## Crystals that contain titanium: a search by formation energy

The question is which of 11 crystals that contain titanium has a formation energy of −2.8591 eV/atom, to within 0.1000 eV/atom. To answer it, we calculate the formation energy candidate by candidate, using MACE-MPA-0 in MACE. Each candidate's mean nearest-neighbour distance is known from earlier calculations, as shown in this table:

\begin{tabular}{lrr}
\hline
candidate & structure & mean nearest-neighbour distance (Å) \\
\hline
Ti2InN3 & P-3m1 & 2.18 \\
TiNbMoSi6 & P2 & 2.55 \\
TiNbN2 & I4\_1/amd & 2.12 \\
Ti4CrMoN6 & C2/m & 2.08 \\
ZrTi2GeO8 & Pm & 1.86 \\
Ti2TaNbRu4 & P4/mmm & 2.67 \\
Zr2HfTiO8 & C2/m & 2.03 \\
BaTi3O6 & P4/mmm & 2.11 \\
Ti2MnAl2FePd2 & P-4m2 & 2.61 \\
Sc2Ti2O7 & Fd-3m & 2.00 \\
Ba3ZrTi2O9 & P-3m1 & 2.19 \\
\hline
\end{tabular}

We can use a trend seen in earlier results for crystals that contain titanium. Those with a larger mean nearest-neighbour distance mostly have a higher formation energy, which tells us where to look.

We start with Ti2MnAl2FePd2. Its formation energy comes out as −0.5141 eV/atom. We are above the target, which points to a smaller mean nearest-neighbour distance. The next candidate is BaTi3O6, with a mean nearest-neighbour distance of 2.11 Å, and it gives −2.7968 eV/atom. That is the crystal we wanted. The search ends here.